### Control of the density of Zn3SnTe4 (P4/mmm) through the pressure

The question here is at which pressure the density of Zn3SnTe4 (P4/mmm) reaches 7.252 g/cm³, within 0.020 g/cm³. I answered it with LDA calculations in CP2K. Only a fixed set of settings could be run, namely 0, 1, 2 and 4 GPa.

A first run at 1 GPa resulted in 7.141 g/cm³. The last result was too low, and because pressure raises the density, the following run used 4 GPa. It returned 7.440 g/cm³.

The last two runs, joined by a straight line, point to about 2.1 GPa. I therefore calculated at 2 GPa and obtained 7.245 g/cm³. This falls within the tolerance, and the search was complete.